Which of 11 crystals that contain oxygen has a minimum direct gap of 4.56 eV, within 0.07 eV? The minimum direct gap is calculated for one candidate at a time with PBE0 in VASP. All calculations use structures relaxed beforehand with HSE06. For each candidate, the table gives the known mean atomic mass.

| candidate | structure | mean atomic mass (u) |
|---|---|---|
| Mg2TiGeO6 | C2/m | 26.51 |
| MgZn2O3 | P-3m1 | 33.84 |
| SiPbO4 | I-4 | 49.88 |
| LaY2Al3O9 | Cm | 36.11 |
| Ca2MgO3 | P-3m1 | 25.41 |
| GaCuO2 | R-3m | 41.32 |
| Ag2MoO4 | spinel | 53.67 |
| Ba2TaBiO6 | C2/m | 76.06 |
| SnSiO4 | I-4 | 35.13 |
| Ba2MgO3 | P-3m1 | 57.83 |
| Mg2GeSnO6 | C2/m | 33.59 |

Earlier results for crystals that contain oxygen show that those with a higher mean atomic mass mostly have a smaller minimum direct gap. This guides the choice of candidates.

First comes Mg2GeSnO6, whose minimum direct gap comes out as 5.00 eV. With the value above the target, GaCuO2 is tried next for its higher mean atomic mass of 41.32 u. The result is 4.54 eV. Since the result falls within the tolerance of the target, this crystal is the answer and the search ends.